## Finding the biaxial strain in the (0001) plane that gives AlInP2 (P3m1) a target minimum direct gap

At which biaxial strain in the (0001) plane does AlInP2 (P3m1) attain a minimum direct gap of 1.60 eV, within 0.01 eV? PBEsol calculations in SIESTA address this. We considered exclusively the values -4.5, -3, -1.5 and 0 %.

Starting from −4.5 %, the result is 1.28 eV.

Starting from the outermost setting produced a result that was too low. This leaves one side of the range, and −1.5 % is tried next, giving 1.60 eV.

Agreement with the target of 1.60 eV is within the tolerance, which concludes the search after two runs.